Which of 13 crystals that contain aluminium has a band gap of 4.7 eV, within 0.1 eV? Candidates are calculated one after another with WC in SIESTA. Prior to these calculations, the structures had been relaxed with PBEsol. For each candidate, the known mean atomic mass is given in the following table.

| candidate | structure | mean atomic mass (u) |
|---|---|---|
| La2ScAlO6 | P4/mmm | 45 |
| AlGaInN3 | Cm | 42 |
| Ba3TiAl2O8 | Cm | 46 |
| AlCuO2 | R-3m | 31 |
| Sc4AlGaN6 | Cmmm | 30 |
| LaYAl2O6 | P3m1 | 38 |
| AlMo4S8 | F-43m | 51 |
| Al3GaO6 | R3 | 25 |
| TiAl2Ru3 | P-3m1 | 68 |
| GaAl3N4 | Cm | 26 |
| GaAl3N4 | Cc | 26 |
| YSc2AlN4 | Pmm2 | 33 |
| Sc2AlFeO6 | C2/m | 27 |

For crystals that contain aluminium, earlier calculations indicate that the band gap is mostly smaller where the mean atomic mass is higher. Candidates are selected with this in mind.

For AlGaInN3, the first candidate, the band gap comes out as 1.4 eV. Since the value is too low, Al3GaO6 is calculated next for its lower mean atomic mass of 25 u. The result is 4.8 eV. With two runs made in total, this crystal is identified as the one sought.